Calculations with PBE in Quantum ESPRESSO are used to find the biaxial strain in the (0001) plane at which MoN (NiAs type) has a volume per atom of 10.689 Å³, within 0.030 Å³. Runs are restricted to 0, +1.5, +3 and +4.5 %.

A first run is made at +3 % and gives 10.471 Å³. The value obtained so far is too low. Since stretching a crystal usually gives it more volume, +4.5 % was run next, and 10.692 Å³ was obtained. The result at +4.5 %, 10.692 Å³, is within the tolerance, so +4.5 % is taken as the answer. For exactly 10.689 Å³, interpolation between the runs indicates a setting of about +4.48 %.